### Which of the crystals that contain palladium has the desired density

The target is a density of 6.3 g/cm³, with a tolerance of 0.3 g/cm³, and the candidates are 13 crystals that contain palladium. Their density is calculated one by one with PBE in VASP.

For all candidates the mean atomic mass is available in advance, as shown below.

| candidate | mean atomic mass (u) |
|---|---|
| Cu6PdPt (Fm-3m) | 85 |
| Fe2CoNi4Pd (C2/m) | 64 |
| Ni2Pd (CdI2 type) | 75 |
| Ni2AuPd (Pmm2) | 105 |
| SmZn2Pd2 (I4/mmm) | 99 |
| CoNi2Pd (R3m) | 71 |
| NiAuPdPt (Cm) | 139 |
| TiFePdSi2 (I-4m2) | 53 |
| MnFeCoPd (P4mm) | 69 |
| Co3PdSi3Ge (R3) | 55 |
| Pd3Pt2 (Immm) | 142 |
| EuAgPdAs2 (P4/nmm) | 103 |
| PdIr (WC type) | 149 |

Earlier results suggest a useful rule for crystals that contain palladium: where the mean atomic mass is higher, the density is mostly higher as well. The search followed this rule in choosing candidates.

The search begins with Fe2CoNi4Pd, for which the calculation gives 9.0 g/cm³.

Since the result lies above the target, the next candidate should have a lower mean atomic mass. This is TiFePdSi2, with 53 u, and its calculation gives 6.2 g/cm³.

The result agrees with the target of 6.3 g/cm³ within the tolerance, and the search among the crystals ends here.